Runs with PBE in the unnamed code are used to find the pressure that brings the minimum direct gap of Na4SiGeO6 (Cm) to 3.78 eV, within 0.03 eV. Calculations are available only at 0, 3, 6 and 9 GPa.

At 9 GPa, the first run gives 4.10 eV. At the first setting, which lies at one end of those available, the value is too high. It follows that the next candidate is 6 GPa. This run gives 3.94 eV. A linear estimate from the last two runs puts the target near 3.0 GPa. The closest available setting is 3 GPa, which gives 3.76 eV. This meets the target of 3.78 eV within the tolerance after three runs.